**Finding the uniaxial strain along z at which MgTe (wurtzite) reaches a set volume per atom**

This search looks for the uniaxial strain along z at which the volume per atom of MgTe (wurtzite) equals 33.67 Å³ within 0.05 Å³. Each run is a PBE calculation in the unnamed code. The workflow only runs at a fixed set of settings, so I can choose among -3, -2.4, -1.8, -1.2, -0.6 and 0 % and no other values.

Starting at 0 %, I get 34.49 Å³.

At this point the result was too high. It is known that stretching a crystal usually gives it more volume, so the next run used -1.2 % and gave 34.08 Å³.

Drawing a straight line through the last two points, I expect the target at about -2.40 %. The run at -2.4 %, the nearest setting, gives 33.66 Å³.

That is within the tolerance, so the search stops here.